Target: a mean nearest-neighbour distance of 2.560 Å for Cs2PtCl6 (Fm-3m), within 0.003 Å. Setting: pressure. Method: PBEsol in Quantum ESPRESSO 7.5. Calculations are available only at 0, 1, 2, 3 and 4 GPa.

A first run at 0 GPa yields 2.609 Å. The value so far is too high. Since pressure usually brings the atoms closer together, the next run uses 1 GPa. It gives 2.588 Å. A straight line through the last two points meets the target near 2.3 GPa. We take 2 GPa, the nearest setting, which gives 2.573 Å. Drawing a straight line through the last two results points to about 2.9 GPa. At the nearest setting, 3 GPa, the result is 2.562 Å. The target is reached within the tolerance. In total, four runs were made.